We want to find, among 13 crystals that contain indium, one with a band gap of 0.97 eV give or take 0.10 eV. Each candidate is calculated in turn using GPAW with rSCAN. The structures used here were relaxed beforehand with LDA.

The following table gives the mean atomic mass of each candidate, known before the search starts.

```json
[
  {"candidate": "LuInN2 (P3m1)", "mean atomic mass (u)": 79.45},
  {"candidate": "Ga2In4As3P3 (Cm)", "mean atomic mass (u)": 76.37},
  {"candidate": "AlGa2InO6 (R3)", "mean atomic mass (u)": 37.72},
  {"candidate": "In2SbP (P-4m2)", "mean atomic mass (u)": 95.59},
  {"candidate": "InAlN2 (P3m1)", "mean atomic mass (u)": 42.45},
  {"candidate": "ScInN2 (P3m1)", "mean atomic mass (u)": 46.95},
  {"candidate": "YInN2 (P3m1)", "mean atomic mass (u)": 57.94},
  {"candidate": "GaInN2 (P3m1)", "mean atomic mass (u)": 53.14},
  {"candidate": "ScGaIn2O6 (R3)", "mean atomic mass (u)": 44.03},
  {"candidate": "InP (zinc blende)", "mean atomic mass (u)": 72.90},
  {"candidate": "Ga3InO6 (R3)", "mean atomic mass (u)": 42.00},
  {"candidate": "Ga2InAs3 (Imm2)", "mean atomic mass (u)": 79.84},
  {"candidate": "In2CdTe4 (I-4)", "mean atomic mass (u)": 121.78}
]
```

Previous results for crystals that contain indium show band gap mostly decreasing as mean atomic mass increases, so the candidates are chosen with that in mind.

To begin, we calculate InAlN2 and obtain 1.46 eV. That is too high, so we move to a crystal with a higher mean atomic mass: YInN2, at 57.94 u. It gives 0.93 eV. This crystal meets the target within the tolerance. The search took two runs in total.